We seek the strain along [001] under uniaxial stress at which MgCdHg2Te4 (Pmm2) has a transverse strain of -0.333 %, to within 0.060 %, and we use r2SCAN in VASP to find it. Our calculations admit no settings other than -1.5, -0.75, +0.75 and +1.5 %.

We start the search at -1.5 %, which gives 0.600 %.

So far the value is too high. Given that a crystal that is stretched in one direction usually shrinks across it, the search turns to +0.75 %, where the calculation yields -0.298 %.

That meets the target: at +0.75 % the value is -0.298 %, after two runs.